Among 10 crystals of space group P2_1/m, one with a band gap of 5.172 eV, within 0.080 eV, is sought. The band gap is calculated for one candidate at a time at the PBE level with Quantum ESPRESSO.

For every candidate, the mean atomic mass is already available and is listed below.

```
candidate    mean atomic mass (u)
CsPH2O4                        29
LaLuS3                         82
SiGe                           50
NbW                           138
BaSrZn2N2F2                    53
NiPdGe2                        78
Al2AsP                         40
NiPdSn2                       101
Pd2SiGe                        78
Zr2HfN3                        67
```

In previous results for crystals of space group P2_1/m, the mean atomic mass and the band gap tend to move in opposite directions, so a higher mean atomic mass is taken to indicate a smaller band gap when candidates are selected.

For Pd2SiGe, chosen as the starting candidate, the band gap is found to be 0.000 eV.

Since this result is too low, a crystal with a lower mean atomic mass is selected next: CsPH2O4, with 29 u, which gives 5.135 eV.

The target of 5.172 eV is thus met by this crystal, and no further candidates were examined.